### Tuning the density of states near the Fermi level of SrScIr4 (F-43m) by biaxial strain in the (001) plane

For SrScIr4 (F-43m), the density of states near the Fermi level should reach 0.875 states/eV per atom, give or take 0.004 states/eV per atom. The setting varied is the biaxial strain in the (001) plane, and each run uses PBE in CP2K. Each crystal structure had first been relaxed with PBEsol, and these calculations build on that. Runs are available only at the following settings: 0, +1.5, +3 and +4.5 %.

The first calculation is done at 0 % and comes out at 0.883 states/eV per atom. A first run at the edge of the range gave too high a value. There is nothing further out to try, so the search moves inward to +1.5 %, which yields 0.863 states/eV per atom. Between 0 % and +1.5 % there is no available setting, and neither of them comes within the tolerance of the target. The target, 0.875 states/eV per atom, still lies between their two results. The closer of the pair is 0 %, at 0.883 states/eV per atom, and a straight-line estimate places the target at about +0.6 %.